This section records a search among 11 crystals of two elements for one with a band gap of 2.43 eV, within 0.30 eV. Each candidate was calculated in turn with PBE0 in VASP 6.6.1. The structures used here were relaxed beforehand with PBE.

The known mean atomic mass of the candidates is as follows.

| candidate | mean atomic mass (u) |
|---|---|
| AlSb (zinc blende) | 74 |
| BaSe (rock salt) | 108 |
| Mg2Si (antifluorite) | 26 |
| ScF3 (ReO3 type) | 25 |
| InAs (wurtzite) | 95 |
| MgH2 (rutile) | 9 |
| GaP (zinc blende) | 50 |
| SiC (P6_3mc) | 20 |
| MgF2 (Imma) | 21 |
| HgTe (P3_221) | 164 |
| Si3N4 (P6_3/m) | 20 |

For crystals of two elements, earlier results indicate that a higher mean atomic mass mostly goes with a smaller value of band gap, and I chose the candidates with this in mind. For the first candidate, GaP, the band gap is 3.05 eV. The result lies above the target, so the next candidate was AlSb, with a higher mean atomic mass of 74 u. Its result is 2.55 eV. This is the crystal sought, with a value that matches 2.43 eV within the tolerance.